Among 12 crystals of three elements, we seek a crystal whose refractive index equals 2.5 to within 0.1. Candidates are calculated one after the other with PBEsol, using VASP 6.6.1. Values of the minimum direct gap are available for every candidate from prior calculations. They are given in the table.

| candidate | structure | minimum direct gap (eV) |
|---|---|---|
| Al2CdS4 | spinel | 2.519 |
| LaAlO3 | cubic perovskite | 3.525 |
| Si4GeC5 | I-4 | 1.970 |
| ZnSiO3 | Pnma | 3.726 |
| CsPbF3 | R3c | 3.287 |
| ZrSiO4 | F-43m | 5.023 |
| Lu2SO2 | P-3m1 | 3.046 |
| Ti2N2O | Cc | 1.397 |
| HfTiO4 | P-4m2 | 2.412 |
| CaIF | P4/nmm | 4.143 |
| MgZnS2 | R3m | 2.367 |
| TiSi3O8 | P-4 | 4.476 |

Among crystals of three elements, a larger minimum direct gap has mostly gone with a lower refractive index in earlier results, and the choice is made accordingly.

1. The search begins with ZnSiO3. Its refractive index is 2.0.
2. Too low a result calls for a smaller minimum direct gap. The candidate Al2CdS4, at 2.519 eV, gives 2.5.

With this result the search among the crystals is complete, after two runs.